Which biaxial strain in the (0001) plane yields a band gap of 1.879 eV (within 0.006 eV) for Zn3SeS2 (P3m1)? We answer with r2SCAN calculations in VASP. The set of possible settings consists of 0, +1.5, +3 and +4.5 % and nothing in between.

The first run, at 0 %, gives 2.009 eV. We start at the end of the available settings, and the value comes out too high. The remaining settings all lie on one side, so we take +1.5 % next and find 1.990 eV.

The last step went the right way but not far enough, so we go on to +3 %. It gives 1.945 eV. Through the last two results, a straight line hits the target near +5.2 %. At +4.5 %, the nearest setting we can use, we get 1.882 eV. We accept this result, since it falls within the tolerance around the target 1.879 eV. The search ends after four runs.